Using VASP 6.6.1 with PBEsol, we search for the biaxial strain in its plane at which the mean nearest-neighbour distance of GeSb2Te3Se (single layer) comes to 2.8920 Å within 0.0006 Å. Runs can be carried out at -0.5, 0, +0.5 and +1 % but not in between or beyond these settings.

The search begins at 0 %, with a result of 2.8841 Å. So far the value is too low. Since stretching a crystal usually moves its atoms apart, the next run moves to the side that this points to, with +0.5 %, and gives 2.8885 Å. A linear estimate from the last two results puts the target near +0.90 %. We therefore run at +1 %, the closest available setting, and obtain 2.8922 Å. This meets the tolerance, and the search ends here, having taken three runs in total.